### The minimum direct gap of BP (wurtzite) as a function of strain along [0001] under uniaxial stress, with a search for a target value

The question is which strain along [0001] under uniaxial stress brings the minimum direct gap of BP (wurtzite) to 2.75 eV within 0.01 eV. I calculate this with SOGGA11 in VASP 6.6.1. Only the settings -3.6, -2.4, -1.2 and 0 % can be calculated here.

At -2.4 %, the first result is 2.69 eV. This is below the target, and one run does not show which way to move. A second run at 0 % gives 2.82 eV. The last two runs, joined by a straight line, point to about -1.3 %. I take -1.2 % as the nearest setting and obtain 2.75 eV. With this, the search is done. The result is within the tolerance, and it took three runs.